Finding a crystal with a set surface energy among films that contain indium

This brief looks among 11 films that contain indium for one with a surface energy of 0.589 J/m², with a tolerance of 0.030 J/m². Runs use PET-OMat-S in UPET 0.3.1, one candidate at a time.

The table below lists the mean nearest-neighbour distance of every candidate, taken from earlier calculations.

\begin{tabular}{lrrr}
\hline
candidate & crystal structure & film & mean nearest-neighbour distance (Å) \\
\hline
Al2InN3(10-10) & P-3m1 & 10.5 Å & 1.963 \\
ScInS3(010) & Cm & 3.8 Å & 2.432 \\
AlInP2(11-20) & R3m & 6.0 Å & 2.404 \\
InNi4Sb(11-20) & P-6m2 & 4.3 Å & 2.524 \\
InAg3(100) & C2/m & 5.0 Å & 2.919 \\
In3Ni2(0001) & P-3m1 & 10.6 Å & 2.654 \\
GaInAsP(010) & Cm & 10.3 Å & 2.452 \\
AlInAsP(11-20) & P3m1 & 6.1 Å & 2.428 \\
YSc2AlInN5(010) & Imm2 & 9.2 Å & 2.189 \\
In2AgSn(110) & P4/mmm & 4.7 Å & 3.025 \\
In2Au3Sb5(11-20) & R3m & 6.7 Å & 2.754 \\
\hline
\end{tabular}

Among films that contain indium, a larger mean nearest-neighbour distance has mostly gone with a lower surface energy in earlier results. This guides which candidate I try next.

Starting with ScInS3(010), I obtain 0.249 J/m². Too low. I pick YSc2AlInN5(010), with a smaller mean nearest-neighbour distance of 2.189 Å, and get 0.807 J/m². A straight line through the last two results puts the target at a mean nearest-neighbour distance of about 2.284 Å. Of those left, AlInP2(11-20) comes nearest (2.404 Å), and it gives 0.725 J/m². The result is above the target. Next is AlInAsP(11-20), whose mean nearest-neighbour distance is larger at 2.428 Å. It gives 0.594 J/m². It matches the target of 0.589 J/m², and I stop after four runs.